At what share of Cd replaced by Zn does the density of CdSeO3 (Pnma) come to 5.884 g/cm³, within 0.010 g/cm³? Calculations with PBEsol in Quantum ESPRESSO 7.5 answer this. The available settings are limited to 0, 25, 50, 75 and 100 %.

The first calculation is done at 100 %. It comes out at 5.662 g/cm³. The value from the first run, made at one end of the range of settings, is too low. The remaining candidates all lie on one side of it. Taking 75 % next, we get 5.725 g/cm³. The last step went the right way but not far enough, so we go on to 25 %. It gives 5.836 g/cm³. A straight line through the last two runs reaches the target at about 3 %. The nearest setting available is 0 %, which gives 5.884 g/cm³. That is within the tolerance, so the search ends here.

The following table gathers every run described so far, listed in the order they were made.

```
share replaced (%)  density (g/cm³)
100                           5.662
75                            5.725
25                            5.836
0                             5.884
```